At which shear strain between [010] and [100] does the mean nearest-neighbour distance of MnZnNi2 (Pmmm) come to 2.469 Å? The tolerance is 0.002 Å. Runs are done with PBE+rVV10L in VASP. The choice is limited to 0, +1.5, +3 and +4.5 %. Runs at other settings are not possible.

The first run is at 0 %. It gives 2.508 Å. Run one was at an extreme setting. The value was above the target. Only one direction is left to search. +1.5 % was tried next. Result: 2.495 Å.

A straight line through the last two runs reaches the target at about +4.5 %. The nearest available setting is +4.5 %. It gives 2.469 Å. +4.5 % gives 2.469 Å, which meets the target. Three runs were needed.